**Search over the pressure for a target lattice parameter a in TaNbSi2 (R-3m)**

We determine the pressure at which the lattice parameter a of TaNbSi2 (R-3m) reaches 3.63 Å within 0.01 Å, using r2SCAN calculations in GPAW 26.7.0. Calculations are available only at the following settings: 0, 4, 8 and 12 GPa.

The first setting, 4 GPa, yields 3.61 Å. It is known that pressure usually shortens the lattice parameters. As the value so far is too low, the search moves to 0 GPa, which gives 3.63 Å. This lies within the tolerance, and the search ends.